### Selecting from films with (11-20) faces a crystal of given ionisation energy

To identify, among 16 films with (11-20) faces, a crystal with an ionisation energy of 4.428 eV to within 0.090 eV, LDA calculations in SIESTA are carried out for one candidate after another. The geometries used here are those obtained from an earlier relaxation with PBEsol.

For each candidate the band gap has been computed before, and the results are set out here.

| candidate | crystal structure | film | band gap (eV) |
|---|---|---|---|
| LiNbO3(11-20) | R3c | 5.1 Å | 3.461 |
| AlGaIn2Sb4(11-20) | P3m1 | 4.5 Å | 1.406 |
| Zn4TeSe2S(11-20) | P3m1 | 8.0 Å | 2.157 |
| InN(11-20) | wurtzite | 5.3 Å | 0.402 |
| Zn5Se2S3(11-20) | R3m | 7.7 Å | 2.675 |
| InTlS2(11-20) | P6_3/mmc | 7.7 Å | 1.312 |
| AlGaPN(11-20) | R3m | 6.9 Å | 0.628 |
| AlB3N4(11-20) | P3m1 | 6.7 Å | 2.257 |
| GaAlP2(11-20) | P3m1 | 11.5 Å | 1.415 |
| MgZnCd2O4(11-20) | P3m1 | 5.1 Å | 1.168 |
| InBAs2(11-20) | R3m | 5.7 Å | 0.423 |
| SnPbSeS(11-20) | R3m | 6.3 Å | 0.322 |
| SiGe(11-20) | wurtzite | 5.9 Å, H-capped | 2.143 |
| YInTeSe(11-20) | R3m | 8.4 Å | 0.859 |
| ZrZnO3(11-20) | R3c | 7.9 Å | 3.267 |
| Al2GaIn2As5(11-20) | R3m | 4.1 Å | 1.722 |

Which candidate to try is decided with reference to films with (11-20) faces, for which earlier work shows that a larger band gap is mostly accompanied by a higher ionisation energy. Starting with AlGaIn2Sb4(11-20), one obtains an ionisation energy of 5.197 eV. The next candidate, InN(11-20), has a smaller band gap, namely 0.402 eV, since the last result was too high. Its value is 5.423 eV. Contrary to the rule of thumb, InN(11-20) has moved away from the target, and so the band gap cannot be the only factor. We carry on with the remaining candidates. Being too high, the result points towards a smaller band gap. The choice falls on SnPbSeS(11-20) (0.322 eV), which gives 4.434 eV. The result agrees with the target of 4.428 eV to within the tolerance, so this crystal is the one required.